Choosing among crystals that contain tungsten by their formation energies

The task is to find, among 12 crystals that contain tungsten, one whose formation energy is -1.61 eV/atom to within 0.07 eV/atom. Each candidate is calculated separately with PBEsol in VASP 6.6.1.

The mean nearest-neighbour distance of the candidates, from earlier calculations, is as follows.

```json
[
  {"candidate": "InWO3", "structure": "cubic perovskite", "mean nearest-neighbour distance (Å)": 2.148},
  {"candidate": "TaNbW2S5O3", "structure": "Cm", "mean nearest-neighbour distance (Å)": 2.149},
  {"candidate": "WP", "structure": "Pnma", "mean nearest-neighbour distance (Å)": 2.458},
  {"candidate": "TaRhW2", "structure": "P4/mmm", "mean nearest-neighbour distance (Å)": 2.681},
  {"candidate": "TaW2Mo", "structure": "Cmm2", "mean nearest-neighbour distance (Å)": 2.718},
  {"candidate": "CoPdPtW", "structure": "Pmmm", "mean nearest-neighbour distance (Å)": 2.655},
  {"candidate": "W2Mo", "structure": "P-3m1", "mean nearest-neighbour distance (Å)": 2.725},
  {"candidate": "ZrVW2Si4", "structure": "Pm", "mean nearest-neighbour distance (Å)": 2.504},
  {"candidate": "Ta2PtW", "structure": "P4/mmm", "mean nearest-neighbour distance (Å)": 2.778},
  {"candidate": "CrW2TeO12", "structure": "Imm2", "mean nearest-neighbour distance (Å)": 1.813},
  {"candidate": "WMo3", "structure": "Immm", "mean nearest-neighbour distance (Å)": 2.714},
  {"candidate": "WSnTe4", "structure": "Imma", "mean nearest-neighbour distance (Å)": 2.754}
]
```

Earlier results for crystals that contain tungsten show that those with a larger mean nearest-neighbour distance mostly have a higher formation energy. This guides the choice.

We begin with CoPdPtW. Its formation energy comes out as 0.02 eV/atom.

Too high. A smaller mean nearest-neighbour distance should help, so the next candidate is CrW2TeO12, with a mean nearest-neighbour distance of 1.813 Å. It gives -1.63 eV/atom.

Since this result lies within the tolerance, this crystal is the one sought.